### A target maximum zone-centre phonon frequency without LO shift among crystals that contain platinum

Target: a maximum zone-centre phonon frequency without LO shift of 523.2 cm⁻¹, within 70.0 cm⁻¹, among 12 crystals that contain platinum. Candidates are computed one by one using WC in SIESTA 5.4.2. The known mean atomic mass of each candidate:

\begin{tabular}{lrr}
\hline
candidate & structure & mean atomic mass (u) \\
\hline
K2PtC2 & P-3m1 & 59 \\
CuPtSn2 & P-3m1 & 124 \\
FePt & CsCl type & 125 \\
NbPt & CsCl type & 144 \\
PtAs2O6 & P-31m & 49 \\
PtS & P4\_2/mmc & 114 \\
PtSO & P4/nmm & 81 \\
PtSi & P2\_13 & 112 \\
PtTe & P4\_2/mmc & 161 \\
PtAs2 & Pa-3 & 115 \\
Rb2PtC2 & P-3m1 & 78 \\
AuPt3 & Cu3Au type & 196 \\
\hline
\end{tabular}

Following earlier results for crystals that contain platinum, in which a higher mean atomic mass mostly came with a lower maximum zone-centre phonon frequency without LO shift, the choice is made accordingly. The search begins with AuPt3, at 198.4 cm⁻¹. Below the target, hence PtTe next, whose mean atomic mass of 161 u is lower. Result: 225.1 cm⁻¹. Since the value is too low, we pick NbPt with its lower mean atomic mass (144 u) and obtain 46.4 cm⁻¹. NbPt took the value further from the target despite its mean atomic mass, so the rule of thumb has limits here. We continue. Since the value is too low, we pick PtSi with its lower mean atomic mass (112 u) and obtain 313.0 cm⁻¹. From a straight line through the last two points, the mean atomic mass should be near 87 u. We choose PtSO, with 81 u, and obtain 423.8 cm⁻¹. By a straight line through the last two results, the target lies at a mean atomic mass of about 53 u. The closest remaining crystal, PtAs2O6 (49 u), gives 532.3 cm⁻¹. This lies close enough to the target of 523.2 cm⁻¹, which makes this crystal the answer.